Selecting one of the crystals of two elements by its band gap

Which of 9 crystals of two elements has a band gap of 2.065 eV, within 0.090 eV? To answer this, I calculated the band gap of one candidate after another with SCAN in VASP. Prior to these calculations, the crystal structures were relaxed with rVV10.

The mean atomic mass of each candidate is already known and is listed in the following table.

| candidate | structure | mean atomic mass (u) |
|---|---|---|
| MoSe2 | R3m | 84.63 |
| SnO | Cmce | 67.35 |
| BP | P6_3/mmc | 20.89 |
| SnO | Pmn2_1 | 67.35 |
| PdTe2 | Pa-3 | 120.54 |
| AlN | P-6m2 | 20.49 |
| GeO | Cmce | 44.31 |
| BN | P-6m2 | 12.41 |
| PdSe2 | Pa-3 | 88.12 |

I picked the next candidate using a trend seen in earlier results for crystals of two elements, where those with a higher mean atomic mass mostly have a smaller band gap.

Starting with PdSe2, I obtain 0.000 eV. To raise the result, I turned to GeO, which has a lower mean atomic mass of 44.31 u. Its result is 2.112 eV. The search therefore ends here, with this crystal as the one sought.